The target is a lattice parameter a of 3.2080 Å for FePt (P4/mmm), with a tolerance of 0.0040 Å. The pressure is varied, and each setting is calculated with PET-OMat-S in UPET. Only the values 0, 1.5, 3 and 6 GPa can be sampled in the calculations.

The starting point is 0 GPa. It gives 3.2271 Å.

The value so far is too high. We know that pressure usually shortens the lattice parameters. The next run therefore used 3 GPa. It gave 3.2083 Å.

This meets the target of 3.2080 Å within the tolerance. The search ends.